Finding the pressure that gives Mg2ZnGe3S6 (P2/m) the wanted lattice parameter a

The question is at which pressure the lattice parameter a of Mg2ZnGe3S6 (P2/m) reaches 6.3384 Å, within 0.0100 Å. I answered it with CHGNet 0.3.0 calculations in the chgnet package. The calculations can only be done at 0, 3, 6 and 9 GPa. Any answer has to come from that set.

The first setting tried is 0 GPa, which gives 6.5342 Å. The current value is too high, and pressure usually shortens the lattice parameters. That makes 3 GPa the sensible next step. It gave 6.4245 Å. The linear estimate from the last two runs is about 5.4 GPa. I used the nearest available setting, 6 GPa, and got 6.3376 Å. Good enough, as it's inside the tolerance, and the search ends there.

For reference, this table lists every run from above in the order they were done.

```
pressure (GPa)   a (Å)
0               6.5342
3               6.4245
6               6.3376
```